We want to know at which biaxial strain in the (001) plane the density of TiAlCo2 (P4/mmm) comes to 6.329 g/cm³, allowing a deviation of 0.004 g/cm³. Calculations with PBE in Quantum ESPRESSO give the answer. You may choose only among -1, 0, +1 and +2 %, since no other settings can be run.

At 0 %, the first run gives a value of 6.393 g/cm³.
We know that stretching a crystal usually lowers its density. With the current value too high, this points to +1 % as the next setting, which gives 6.336 g/cm³.
That step was in the right direction, but short of the target. A run further on, at +2 %, gives 6.327 g/cm³.
That is close enough to 6.329 g/cm³, and no further runs are needed.